## Search among crystals that contain lanthanum for a target elastic constant C12

Among 10 crystals that contain lanthanum, one with an elastic constant C12 of 404.8 GPa, within 3.0 GPa, is sought. The elastic constant C12 is calculated for one candidate after another with PBEsol in the unnamed plane-wave code.

The table below lists the volume per atom of the candidates as known from earlier calculations.

| candidate | volume per atom (Å³) |
|---|---|
| LaMgBN (P4/nmm) | 15.41 |
| LaGa3Pt (I4mm) | 19.61 |
| LaNiBi (half-Heusler) | 24.26 |
| Ca3La3Cd2 (R-3m) | 31.26 |
| La2ZrPbO6 (R-3) | 16.12 |
| La2TiPbO6 (R-3) | 14.73 |
| La2HfPbO6 (R-3) | 15.98 |
| KLaZrO4 (P4/nmm) | 15.65 |
| La2InFeO6 (R-3) | 12.95 |
| LaBi (rock salt) | 35.24 |

Earlier results for crystals that contain lanthanum show that a larger volume per atom mostly goes with a lower elastic constant C12. This is used to guide the choice.

An elastic constant C12 of 65.6 GPa is obtained for the first candidate, LaGa3Pt. This is too low, so a crystal with a smaller volume per atom is taken next: La2InFeO6, with 12.95 Å³. It gives 404.7 GPa. The target value of 404.8 GPa is reached with this crystal, after two runs in total.